A target band gap among crystals that contain sodium

Which of 13 crystals that contain sodium has a band gap of 2.11 eV, within 0.09 eV? We calculate band gap for one candidate at a time, at the LDA level with GPAW. Known values of mean atomic mass for all candidates are given in the following table.

| candidate | structure | mean atomic mass (u) |
|---|---|---|
| Na3TaSb2O9 | P-3m1 | 42.50 |
| NaZn2Ga2 | I4/mmm | 58.64 |
| NaSbN2 | R-3m | 43.19 |
| NaTaN2 | R-3m | 57.99 |
| Na4HgP2 | R-3m | 50.64 |
| Na3As | P6_3/mmc | 35.97 |
| NaTi2BiO6 | P4mm | 42.37 |
| Na4Br2O | I4/mmm | 38.25 |
| Na4SeS | P4/mmm | 33.83 |
| NaAg2PS4 | P-42c | 49.74 |
| NaAsSe2 | R3m | 63.96 |
| NaNbO3 | Pna2_1 | 32.78 |
| Cs4Ba3Na5 | Amm2 | 88.21 |

Among crystals that contain sodium, a higher mean atomic mass has mostly gone with a smaller band gap in earlier results. The choice of candidates follows this trend.

For NaNbO3, the first candidate, the calculated band gap is 2.37 eV.

Next is Na4Br2O, whose mean atomic mass of 38.25 u is higher. Its result is 2.10 eV.

With this, the crystal sought is found after two runs.